## Selecting from crystals that contain aluminium by bulk modulus

Among 10 crystals that contain aluminium, we look for one with a bulk modulus of 143 GPa within 4 GPa, calculating candidates one at a time with PBEsol in VASP. From earlier calculations, the candidates have the following formation energies.

| candidate | structure | formation energy (eV/atom) |
|---|---|---|
| Al5Ru | Pmmm | -0.24 |
| Al3Ga3AsP5 | P3m1 | -0.46 |
| Al5Co | R-3c | -0.08 |
| Al3InP4 | P-43m | -0.47 |
| Sc5AlN6 | Cm | -1.81 |
| AlIn4P5 | R3m | -0.26 |
| Al2In2Sb3P | Pmm2 | -0.13 |
| Al2In2Sb3As | Pmm2 | -0.12 |
| Hf2Al3Pd | R-3m | -0.64 |
| AlIn2As3 | I-4m2 | -0.26 |

Among crystals that contain aluminium, a higher formation energy has mostly gone with a lower bulk modulus in earlier results. The choice is guided by this.

We start with Al5Co, whose bulk modulus comes out as 112 GPa. Being too low, the result calls for a lower formation energy. Al3Ga3AsP5, with -0.46 eV/atom, gives 83 GPa. The result for Al3Ga3AsP5 moved away from the target, against the rule of thumb, so the formation energy is not all that counts. The search continues. Being too low, the result calls for a lower formation energy. Hf2Al3Pd, with -0.64 eV/atom, gives 143 GPa. This crystal matches the target of 143 GPa within tolerance and is the one sought, found after three runs.